Finding a crystal with a chosen density among crystals that contain indium

Among 8 crystals that contain indium, we are looking for one whose density is 4.799 g/cm³, to within 0.060 g/cm³. Each candidate is calculated in turn with r2SCAN+D3(BJ) in VASP 6.6.1. The mean atomic mass of the candidates is already available and is listed here.

| candidate | mean atomic mass (u) |
|---|---|
| GaIn7Se8 (Cm) | 94 |
| MgIn2S4 (P6_3mc) | 55 |
| In8Te4Se3S (P3m1) | 106 |
| Mg2In2Te2O3 (P-3m1) | 65 |
| Ga3InSe3S (P3m1) | 74 |
| GaIn3Te2S2 (P3m1) | 92 |
| Ga4In2Se3S3 (Cm) | 70 |
| Al2GaInP4 (P3m1) | 45 |

We can use what earlier results tell us about crystals that contain indium. In these, the ones with a higher mean atomic mass mostly also have a higher density, and this steers the search.

First up is MgIn2S4. Its density is 3.890 g/cm³. Too low. The next candidate should have a higher mean atomic mass, so we pick Ga3InSe3S, with 74 u, and get 4.944 g/cm³. Joining the last two results with a straight line points to a mean atomic mass of about 71 u. Among the remaining crystals, Ga4In2Se3S3 is closest with 70 u. It yields 4.734 g/cm³. Here the search stops. If we follow the rule that guided it and take the results so far into account, the wanted crystal should have a mean atomic mass no lower than 70 u and no higher than 74 u. No untried candidate lies in that interval. Our closest result was for Ga4In2Se3S3, which gave 4.734 g/cm³.